You wanted to know which of the 11 crystals of space group Pm that contain arsenic has a formation energy of -0.30 eV/atom, within 0.01 eV/atom. Since the formation energy has to be calculated for one candidate at a time, I ran them one after another with PBE in Quantum ESPRESSO. Below is a table of the candidates with their mean atomic mass, known in advance.

```
candidate     mean atomic mass (u)
AlGa2AsN4                     37.2
Al3Ga3Sb2As4                  69.4
In4SbAs2P                     95.2
Ga8As3P5                      58.6
Ga4SbAs2P                     72.7
Al8As3P5                      37.2
Al4SbAs2P                     51.3
HfSiGe3SnAs8                  81.6
Al5GaAs5P                     50.9
In8As3P5                      81.1
Al2Ga2Sb2AsP                  67.9
```

Earlier results for crystals of space group Pm that contain arsenic show that those with a higher mean atomic mass mostly have a higher formation energy, and I used this to guide the choice. The first candidate was In8As3P5, with a formation energy of -0.23 eV/atom. That is too high, so next I took a crystal with a lower mean atomic mass: Ga4SbAs2P, whose mean atomic mass is 72.7 u. It gave -0.28 eV/atom. A straight line through the last two results puts the target at a mean atomic mass of about 69.3 u. Of the crystals left, Al3Ga3Sb2As4 comes nearest, at 69.4 u, and it gave -0.30 eV/atom. That matches -0.30 eV/atom, so this crystal is the one the search was after.